For MgZnSeS (R3m), the biaxial strain in the (10-10) plane giving a volume per atom of 23.1 Å³ within 0.1 Å³ is sought by calculation (AM05, SIESTA). Settings that can be run are limited to -2, -1, 0, +1 and +2 %.

First run at -2 %: 22.4 Å³.

With the value too low, -1 % is taken next, since stretching a crystal usually gives it more volume. Obtained: 22.7 Å³.

A linear estimate gives about +0.3 %. Run at 0 %, nearest possible: 22.9 Å³.

A straight line through the last two runs reaches the target at about +1.0 %. Nearest available setting +1 %: 23.1 Å³.

That meets the target 23.1 Å³ within tolerance. Search stopped after four runs.